LAK calculations in VASP, done one candidate at a time, are used to find which of 14 crystals of space group R32 has a band gap within 0.200 eV of 2.231 eV. The crystal structures used here had been relaxed beforehand with PBEsol. The mean atomic mass of each candidate is already known and is listed below.

```
candidate  mean atomic mass (u)
ScGaO3                       33
SrLa2TiO6                    51
La2ZrPbO6                    67
SrSc2SnO6                    39
Ta3Nb3Pb2                   154
ScBiO3                       60
LiP2HO6                      17
VAlSe3                       63
Zr3CN                        60
BaSc2ZrO6                    41
AlInO3                       38
VAlS3                        35
ZnSnO3                       46
LaSc2SbO6                    45
```

The choice is guided by earlier results for crystals of space group R32, in which a higher mean atomic mass mostly goes with a smaller band gap. First, Ta3Nb3Pb2 is calculated, with a result of 0.000 eV. The result is too low. Going to a lower mean atomic mass leads us to La2ZrPbO6 (mean atomic mass 67 u), with a result of 2.111 eV. The target is met by La2ZrPbO6, at 2.111 eV.